At what thickness of a film with (100) faces does the electron affinity of AlAgHg2S4 (I-42m) reach 4.7 eV, to within 0.1 eV? Calculations with PBEsol in the unnamed code answer the question. Any answer has to come from a short list, since runs are available at 5.8, 8.6, 11.5 and 14.4 Å and nowhere in between.

At 14.4 Å, the starting point, the result is 5.2 eV.

The search began at an extreme setting, and the result came out too high. That leaves settings on one side only. Trying 8.6 Å next gives 4.7 eV.

That settles it: 8.6 Å gives 4.7 eV, close enough to 4.7 eV, after two runs.